### Search over pressure for the volume per atom of MoSe2 (P6_3/mmc)

Which pressure brings the volume per atom of MoSe2 (P6_3/mmc) to 20.097 Å³, within 0.090 Å³? PET-MAD-S 1.6+D3(BJ) calculations in UPET are made at several settings to find out. Runs are available only at 0, 1, 2 and 4 GPa.

A first calculation at 4 GPa yields 19.002 Å³. So far the value was too low. The next setting, 2 GPa, lies on the side indicated by the fact that pressure lowers the volume per atom. Its result was 19.672 Å³. A linear estimate from the last two results puts the target near 0.7 GPa. The closest setting is 1 GPa, which gives 20.125 Å³. This meets the target of 20.097 Å³ within the tolerance, and the search stops after three runs.